Calculations with WC in Quantum ESPRESSO 7.5 are used to determine the strain along [0001] under uniaxial stress at which TaWN2 (P3m1) has a Fermi velocity of 2.89 ×10⁵ m/s, to within 0.02 ×10⁵ m/s. All calculations start from crystal structures that were first relaxed with r2SCAN. No settings other than -2, -1, 0, +1 and +2 % were considered in the runs.

At 0 %, the initial run returns 2.76 ×10⁵ m/s. The value is too low, but with only one point the direction is unclear. A run at -2 % gives 3.02 ×10⁵ m/s.

The last two runs, joined by a straight line, point to roughly -1.0 %. At -1 %, the closest setting available, the value is 2.89 ×10⁵ m/s. This meets the target of 2.89 ×10⁵ m/s within the tolerance, which concludes the search after three runs.

The following table summarizes each of the runs described above, in order of execution.

| strain (%) | mean Fermi velocity (×10⁵ m/s) |
|---|---|
| 0 | 2.76 |
| -2 | 3.02 |
| -1 | 2.89 |